### Screening crystals of three elements by band gap

Here we go through 9 crystals of three elements, calculating the band gap of one at a time with rSCAN in GPAW 26.7.0, until one reaches 0.45 eV within 0.06 eV. We took the structures as relaxed with PBE and did not relax them again.

The known mean atomic mass of each candidate is given in the following table.

| candidate | structure | mean atomic mass (u) |
|---|---|---|
| CoNi2Ge6 | Immm | 68 |
| TaNbO5 | Cm | 51 |
| Cs2SnI6 | Fm-3m | 127 |
| Co3Ni2Ag | P-3m1 | 67 |
| SiGe3Sn4 | P3m1 | 90 |
| MgCdO2 | P3m1 | 42 |
| SiSn3O8 | Pmmm | 43 |
| GaInSb2 | R3m | 107 |
| LiAgF2 | Pmn2_1 | 38 |

The choice is guided by a trend seen in earlier results for crystals of three elements: a higher mean atomic mass mostly means a smaller band gap. Our first choice is TaNbO5, with a result of 3.25 eV. Too high, so we pick a higher mean atomic mass. For Cs2SnI6, with 127 u, we get 0.47 eV. The search ends here, since this crystal is the one sought.